Suppose we want the lattice parameter a of WTe2 (single layer) to be 3.27 Å, within 0.01 Å. At which share of Te replaced by S does this happen? We find out through calculations with PBE, run in VASP 6.6.1. Only 0, 25, 62.5, 87.5 and 100 % are available as settings for the runs, and any answer must be chosen from among them.

Our first calculation, at 100 %, yields 3.20 Å. Since the first run sat at the edge of the available settings and its value was too low, all remaining candidates lie on one side. Of these, 87.5 % comes next, and it gives 3.22 Å. A straight line through the last two runs reaches the target at about 56 %. The nearest setting available is 62.5 %, and it gives 3.27 Å. This is close enough to 3.27 Å to count as a match, so no further runs are needed. In total we made three runs.

All the runs from this walk-through are gathered in the next table, listed from first to last.

```
share replaced (%)  a (Å)
100                  3.20
87.5                 3.22
62.5                 3.27
```